# Dependence of the density of Cu2P2O7 (C2/m) on pressure

The aim is to find the pressure at which the density of Cu2P2O7 (C2/m) reaches 4.239 g/cm³, within 0.020 g/cm³. Calculations with PBEsol in VASP 6.6.1 are used to answer this. Runs can be carried out at 0, 3, 6 and 12 GPa, and at no other settings.

The first run, at 0 GPa, gives 4.105 g/cm³. Given that pressure raises the density, and that the present value is too low, the setting 3 GPa follows. Its result is 4.253 g/cm³. Since the target of 4.239 g/cm³ is met within the tolerance, the search stops here.